At what biaxial strain in the (0001) plane does the volume per atom of MoP (WC type) reach 14.03 Å³, within 0.02 Å³? Calculations with PBEsol in GPAW 26.7.0 are used to answer this. Results can be obtained at -1.5, -1, -0.5 and 0 % and at no other setting.

Starting at -1 %, one obtains 13.97 Å³. The last value was too low, and stretching a crystal usually gives it more volume. Accordingly, 0 % is tried next and yields 14.16 Å³.

A straight line through the last two runs reaches the target at about -0.68 %. The nearest available setting, -0.5 %, gives 14.07 Å³. The search ends without a setting within the tolerance. Neighbouring settings -1 % and -0.5 % give results on either side of 14.03 Å³. Of these, -0.5 % is closer, with 14.07 Å³. Interpolating linearly places the target at about -0.70 %.